I look among 13 crystals that contain cadmium for one with a band gap of 1.596 eV, within 0.050 eV. Each candidate is calculated separately with G0W0@LDA in ABINIT. All calculations start from structures relaxed with another method, PBEsol.

Below is the mean atomic mass of all candidates, known before the search.

| candidate | mean atomic mass (u) |
|---|---|
| Be2CdN2 (P-3m1) | 31.69 |
| CdS (zinc blende) | 72.23 |
| Cd2TeS (P-4m2) | 96.12 |
| Cd2SeS (P-4m2) | 83.96 |
| ZnCdTe2 (P-4m2) | 108.25 |
| MgCd2S3 (P3m1) | 57.55 |
| CdZnS2 (P3m1) | 60.48 |
| ZnCd2SeS2 (P3m1) | 72.22 |
| ZnCd2S3 (P3m1) | 64.40 |
| CdTe (zinc blende) | 120.00 |
| MgCd2Te2Se (P3m1) | 97.22 |
| MgCd2Te3 (P3m1) | 105.32 |
| ZnCd2Se3 (P3m1) | 87.85 |

I choose the candidates using a trend from earlier results: among crystals that contain cadmium, the band gap is mostly smaller where the mean atomic mass is higher.

1. My first calculation is for ZnCd2SeS2, which gives 1.135 eV.
2. I need a higher value, so I go to a crystal with a lower mean atomic mass. For MgCd2S3, with 57.55 u, I get 2.727 eV.
3. By a straight line through the two latest results, the target should lie at a mean atomic mass near 67.97 u. The remaining crystal closest to this is ZnCd2S3 (64.40 u). Its result is 2.262 eV.

After three runs, I have not found the crystal I am looking for. The results so far and the rule that guided the search put its mean atomic mass between 64.40 u and 72.22 u, but none of the candidates I have not yet tried falls in that range. The closest result was for ZnCd2SeS2, at 1.135 eV.